## Identifying a crystal with a target shear modulus among crystals of three elements

Which of 11 crystals of three elements has a shear modulus of 39 GPa, within 3 GPa? We calculated the shear modulus with PET-OMAD-S in UPET, one candidate at a time. The following table gives the mean nearest-neighbour distance of the candidates, taken from earlier calculations.

```
candidate          mean nearest-neighbour distance (Å)
Pt4SiGe (C2/m)                                  2.4538
LuPO4 (I4_1/amd)                                1.6717
Ta4AsP3 (C2)                                    2.5174
AlAg6Sb (Pmm2)                                  2.8425
Re3Bi2S3 (P-62m)                                2.4719
ScInPd2 (Heusler)                               2.8070
HfSnS4 (C2/c)                                   2.4670
K7NaSe4 (P-43m)                                 3.2267
LaRh2Si2 (I4/mmm)                               2.5474
MgZn3O4 (Pm-3m)                                 2.1276
CdHg4S5 (R3m)                                   2.5371
```

The choice of candidates was guided by earlier results for crystals of three elements, in which a larger mean nearest-neighbour distance mostly goes with a lower shear modulus.

The search started with K7NaSe4, whose shear modulus comes out as 8 GPa. With the value below the target, the search moved to AlAg6Sb, a crystal with a smaller mean nearest-neighbour distance (2.8425 Å), which gives 30 GPa. A straight line through the two most recent results meets the target at a mean nearest-neighbour distance near 2.6853 Å. The nearest remaining candidate, ScInPd2 with 2.8070 Å, gives 38 GPa. The result lies within the tolerance, and this crystal is therefore the one sought.